### Finding a crystal with a specified density among crystals of space group Pm that contain tellurium

For 9 crystals of space group Pm that contain tellurium, the aim is to find one with a density of 6.61 g/cm³ (tolerance 0.06 g/cm³). The density was obtained one candidate at a time, using r2SCAN+D4 in VASP 6.6.1.

Already known for each candidate is the mean atomic mass, as listed here:

| candidate | mean atomic mass (u) |
|---|---|
| BiSb3Te6 | 134 |
| Bi3SbTe6 | 151 |
| Zn3CdTe2Se2 | 90 |
| GaInTeSe | 98 |
| AlInTeSe | 87 |
| Sb2TeSeS | 96 |
| MgCdHg2Te3S | 119 |
| AlGaIn2Te2Se2 | 92 |
| Sb4Te2Se3S | 101 |

Earlier results for crystals of space group Pm that contain tellurium indicate that those with a higher mean atomic mass mostly have a higher density, and the choice was guided by this.

1. For MgCdHg2Te3S, taken as the first candidate, 6.20 g/cm³ is obtained.
2. This is too low, so a crystal with a higher mean atomic mass is taken next: BiSb3Te6, with a mean atomic mass of 134 u. It gives 6.61 g/cm³.

The result lies within tolerance, so this is the crystal being searched for.